## In search of the right biaxial strain in the (010) plane: the strain normal to the plane of ZrTi3Si2Ge2 (Pm)

At which biaxial strain in the (010) plane does the strain normal to the plane of ZrTi3Si2Ge2 (Pm) reach -1.149 %, within 0.100 %? Calculations with PBE in VASP are used to answer this question. Within this study, a crystal can be computed at -1.6, -0.8, +0.8 and +1.6 % only.

The first run, at -1.6 %, gives 1.207 %. It is well established that a crystal that is stretched in a plane usually gets thinner across it. As the current result was too high, the setting +0.8 % was the sensible next choice, and it returned -0.579 %. A linear estimate from the two most recent results points to roughly +1.57 %. The closest setting that can be used is +1.6 %, and it yields -1.146 %. This meets the target within the tolerance, and three runs were needed in all.